**Selection by band gap within crystals of three elements**

Among 11 crystals of three elements, a crystal is sought whose band gap lies within 0.20 eV of 4.43 eV. The band gap is obtained candidate by candidate from revPBE calculations in GPAW. Structural relaxation had been carried out in advance with r2SCAN, and the resulting geometries were used as given. For all candidates the mean atomic mass is available in advance. The values are as follows.

| candidate | mean atomic mass (u) |
|---|---|
| PbTiO3 (I4/m) | 60.6 |
| AlIn2Sb3 (Imm2) | 103.7 |
| Pb4Se3S (Pmmm) | 137.2 |
| Sc2BN3 (P3m1) | 23.8 |
| HfTa2C3 (P-3m1) | 96.1 |
| Co2SiGe (P2_1) | 54.6 |
| MgCdS2 (R-3m) | 50.2 |
| HfSiO4 (Fmmm) | 45.1 |
| Al2BN3 (P3m1) | 17.8 |
| CsSnBr3 (cubic perovskite) | 98.3 |
| SiGeO4 (Fmmm) | 27.5 |

Earlier results for crystals of three elements show that those with a higher mean atomic mass mostly have a smaller band gap, and this guides the choice of candidates.

The search started from HfTa2C3, for which the calculated band gap is 0.00 eV. Since the value falls short of the target, the next candidate was chosen with a lower mean atomic mass. This is Al2BN3, at 17.8 u, and the result was 4.47 eV. This crystal is therefore the one sought, and the search is concluded after two runs.